For 15 crystals of space group Cm, the aim is to find one with an electronic permittivity of 6.2 (tolerance 0.3). The electronic permittivity was obtained one candidate at a time, using PBEsol in VASP.

Earlier calculations provide band gap for all candidates, as summarised below.

\begin{tabular}{lr}
\hline
candidate & band gap (eV) \\
\hline
MgZn2Al3Sb3Te3 & 1.378 \\
Zn3Al3AsP2S3 & 1.695 \\
As2PN5 & 1.885 \\
TaVCdO6 & 2.033 \\
Al4GaAsP4 & 1.353 \\
Mg2TeSe & 1.988 \\
AlGa2AsP2 & 1.353 \\
Zn3Al3As2PS3 & 1.425 \\
Y2HfGeO7 & 4.294 \\
Mg2TiSiO6 & 3.545 \\
CaCu2SiSeS3 & 1.438 \\
MgZn2CdS4 & 1.910 \\
Mg2ZnAl3Sb3Te3 & 1.395 \\
CuAg2Se3C3N3 & 1.661 \\
Mg2SiSnO6 & 2.119 \\
\hline
\end{tabular}

Previous results on crystals of space group Cm were used as a guide. For these, a larger band gap has mostly been accompanied by a lower electronic permittivity.

A first calculation for Mg2SiSnO6 yields 3.4.

Too low a value is obtained, so the search moves to a smaller band gap. Al4GaAsP4, at 1.353 eV, gives 9.0.

From a straight line through the two most recent results, a band gap of about 1.736 eV is expected to meet the target. Zn3Al3AsP2S3, with 1.695 eV, is nearest among those left and yields 7.3.

A straight line through the last two results puts the target at a band gap of about 1.916 eV. Of the remaining candidates, MgZn2CdS4 comes nearest (1.910 eV), and it gives 5.5.

Taking the last two results as a straight line, the target corresponds to a band gap of roughly 1.826 eV. As2PN5 (1.885 eV) is the nearest remaining candidate, and 6.4 is obtained for it.

This crystal is thus the one that was sought, found after five runs.